## Finding the biaxial strain in the (0001) plane that gives WMoSe2S2 (P-6m2) a target in-plane stress

The question is at which biaxial strain in the (0001) plane the in-plane stress of WMoSe2S2 (P-6m2) reaches 2.263 GPa, within 0.200 GPa. I answered it with rev-vdW-DF2 calculations in CP2K. For this one, runs can be done at -1, -0.5, +0.5 and +1 % and nowhere in between.

The first run, at -0.5 %, gives -1.254 GPa.

At this point the result is too low. The physics helps here: more stretching needs more tensile stress. So +1 % is the sensible next step, and it returns 2.396 GPa.

That is within the tolerance, so the search stops here.